**Searching among crystals that contain barium for a crystal with a chosen formation energy**

Calculations at the PET-OMAD-S+D3(BJ) level in UPET are used here to find, one by one, which of 11 crystals that contain barium has a formation energy of -1.47 eV/atom, within 0.05 eV/atom. Each candidate's mean nearest-neighbour distance, taken from earlier calculations, appears in the following table.

| candidate | mean nearest-neighbour distance (Å) |
|---|---|
| BaS2 (C2/c) | 2.4397 |
| BaSeS (Cc) | 2.5781 |
| K2BaS2 (P-3m1) | 3.0365 |
| BaCl2 (CdI2 type) | 3.0263 |
| BaCSNCl (P2_1/m) | 1.9797 |
| BaTe (rock salt) | 3.4193 |
| BaHfS3 (P4mm) | 2.6494 |
| BaAg2S2 (P-3m1) | 2.6692 |
| BaNa2S2 (P-3m1) | 2.8330 |
| CsRbBa2Cl6 (P4/mmm) | 3.1691 |
| Ba3ReH7 (P6_3/mmc) | 2.0782 |

Guiding the choice is a rule from earlier results for crystals that contain barium: as mean nearest-neighbour distance rises, formation energy mostly falls. Starting with BaTe, the calculation gives -1.75 eV/atom. The value lies below the target. A candidate with a smaller mean nearest-neighbour distance is needed. CsRbBa2Cl6, at 3.1691 Å, gives -2.32 eV/atom. The result for CsRbBa2Cl6 moved away from the target, against the rule of thumb, so mean nearest-neighbour distance is not all that counts. The search goes on. Since the result is too low, BaSeS is chosen next for its smaller mean nearest-neighbour distance of 2.5781 Å, and it gives -1.49 eV/atom. With this result the crystal that was looked for has been found.